Tuning the maximum zone-centre phonon frequency without LO shift of Si3Ge (P3m1) by biaxial strain in the (10-10) plane

Runs with Tersoff in LAMMPS 22 Jul 2025 determine at which biaxial strain in the (10-10) plane the maximum zone-centre phonon frequency without LO shift of Si3Ge (P3m1) comes to 505.11 cm⁻¹, within 2.00 cm⁻¹. Calculations can be run at -2, -1, 0, +1 and +2 % only.

The first run, at +1 %, gives 511.50 cm⁻¹. The result lies above the target, and a single run gives no direction. The run at 0 % gives 517.74 cm⁻¹. A linear estimate through the last two results gives about +2.0 %. Nearest available is +2 %: 505.26 cm⁻¹. The result is within the tolerance, and the search stops.